Among 13 crystals that contain zinc, which one comes to a minimum optical phonon frequency of 137.5 cm⁻¹, within 4.0 cm⁻¹? To find out, PET-OMat-S calculations are run in UPET 0.3.1, one crystal at a time. For each candidate, the bulk modulus is already available from earlier work. The table lists them.

| candidate | bulk modulus (GPa) |
|---|---|
| ZnCd5Se4S2 (P3m1) | 48.57 |
| ZnSiCS (R3m) | 124.51 |
| Y2Zn4CoPb4 (Pmm2) | 57.77 |
| Ti2ZnNiO6 (R3) | 172.43 |
| HfZnGa2N4 (I-42m) | 152.06 |
| MgZn4Te2Se3 (R3m) | 46.88 |
| LiZnFe2As2 (Pmma) | 95.16 |
| Zn4TeSeS2 (P-4m2) | 56.68 |
| ZnAlSbTe (R3m) | 45.66 |
| MgZnCd2S4 (P3m1) | 55.75 |
| Zn3Pt3Sn2 (Pm) | 91.45 |
| MgZn2HgTe4 (Cm) | 37.37 |
| Zn3Ga2Ag3 (Pmm2) | 71.34 |

Among crystals that contain zinc, a higher bulk modulus has mostly gone with a higher minimum optical phonon frequency in earlier results. The search uses this to pick candidates.

We start with Zn4TeSeS2. Its minimum optical phonon frequency comes out as 34.7 cm⁻¹.

The result is too low. We move to a crystal with a higher bulk modulus, HfZnGa2N4 (152.06 GPa), which gives 152.9 cm⁻¹.

Through the last two results a straight line suggests a bulk modulus near 139.63 GPa. ZnSiCS, at 124.51 GPa, is the nearest of the remaining candidates and gives 137.1 cm⁻¹.

This crystal is the one that was looked for, so the search stops here.